Searching crystals that contain aluminium for a given formation energy

A formation energy of −1.86 eV/atom, to within 0.07 eV/atom, is wanted from among 9 crystals that contain aluminium. The formation energy is worked out in GPAW 26.7.0 with PBE, one crystal at a time. The volume per atom of every candidate is already known from earlier calculations. The values are these.

| candidate | structure | volume per atom (Å³) |
|---|---|---|
| Sc2AlBiO6 | R3 | 12.19 |
| Al5CuW2 | P4/mmm | 14.81 |
| Al4CuAu | Cccm | 16.42 |
| AlCoCuIr | F-43m | 12.73 |
| Al2Ga | I4/mmm | 17.16 |
| Al3FeCo4 | P4/mmm | 11.67 |
| TiAlW2 | P4/mmm | 15.91 |
| AlGa2Sb2As | Cm | 27.87 |
| Al3In3Co2Au2 | Pm | 18.04 |

For crystals that contain aluminium, earlier results link a larger volume per atom with a higher formation energy in most cases. That trend steers the choice of candidate.

The search starts with TiAlW2, whose formation energy comes out at 0.05 eV/atom. Above the target, so the search moves to a smaller volume per atom. Sc2AlBiO6, with 12.19 Å³, gives −2.69 eV/atom. A straight line through the two latest results meets the target at a volume per atom of about 13.32 Å³. AlCoCuIr (12.73 Å³) is the nearest still untried, and it gives −0.24 eV/atom. Nothing suitable turned up in three runs. The guiding rule, applied to the results to date, places the volume per atom between 12.19 Å³ and 12.73 Å³. No untested candidate lies in that interval. The closest value was that of Sc2AlBiO6, at −2.69 eV/atom.